Target: an elastic constant C12 of 24.4 GPa, within 6.0 GPa. The candidates are 14 crystals of three elements. We run PET-MAD-S 1.6 calculations in UPET, one crystal after another. The volume per atom of every candidate is already known from earlier calculations. Here they are.

| candidate | structure | volume per atom (Å³) |
|---|---|---|
| Li2AlIn | Heusler | 17.3 |
| RbYS2 | R-3m | 27.4 |
| CuAuSn | R-3m | 19.1 |
| SiPbC2 | P6_3mc | 14.2 |
| RbNaF2 | P4/mmm | 18.6 |
| Ag2AuSb | P-3m1 | 20.0 |
| In2CdO4 | spinel | 13.9 |
| GaAlP2 | P3m1 | 20.4 |
| ZrTiC2 | P6_3mc | 13.3 |
| Hf3Nb2C5 | I4/mmm | 11.9 |
| TaWO4 | I-4m2 | 11.4 |
| Nb5C2N3 | R-3m | 11.2 |
| Si6Ge7Sn | R3m | 22.4 |
| HfRuC | P-62m | 12.4 |

Earlier results for crystals of three elements show a trend. Those with a larger volume per atom mostly have a lower elastic constant C12. We use this to guide the choice. The first candidate is TaWO4. Its elastic constant C12 comes out as 113.0 GPa. This is too high. So we pick a crystal with a larger volume per atom: RbNaF2, at 18.6 Å³. It gives 32.9 GPa. A linear estimate from the last two points suggests a volume per atom near 19.4 Å³. The closest remaining crystal is CuAuSn, at 19.1 Å³. The result is 76.8 GPa. The rule of thumb fails for CuAuSn. Its result moved away from the target, so the volume per atom is not the whole story. Since the value is too high, we look for a larger volume per atom. Si6Ge7Sn has 22.4 Å³. It gives 45.6 GPa. Above target. The next choice is RbYS2, with a larger volume per atom of 27.4 Å³. Its result is 23.5 GPa. This crystal matches the target within the tolerance. The search is done.